Which of 12 crystals that contain gold has a refractive index of 1.85, within 0.04? We calculate the refractive index one candidate at a time with PBEsol in VASP.

From earlier calculations, the band gap is already known for every candidate:

```
candidate   structure  band gap (eV)
Ca2AuBrO2        R-3m           2.79
KNa2AuO2         I4mm           2.01
AlAuS2       P6_3/mmc           1.40
ScAuO2           R-3m           1.82
Au3AsS3           R3c           1.17
Au2BrCl        I4_1md           1.52
AlAuO2       P6_3/mmc           0.72
Al2Au2SeS3         C2           1.60
ScAuS2           R-3m           0.90
Ba2AuClO2        R-3m           2.25
AuCl         I4_1/amd           1.44
AlAuS2           R-3m           1.44
```

Past results for crystals that contain gold point the way: a larger band gap has mostly come with a lower refractive index, and the choice follows from that.

Our first calculation is for AuCl and gives 2.38.

Being too high, this points towards a larger band gap. The candidate KNa2AuO2, with a band gap of 2.01 eV, gives 1.84.

That matches the target of 1.85, and the search ends after two runs.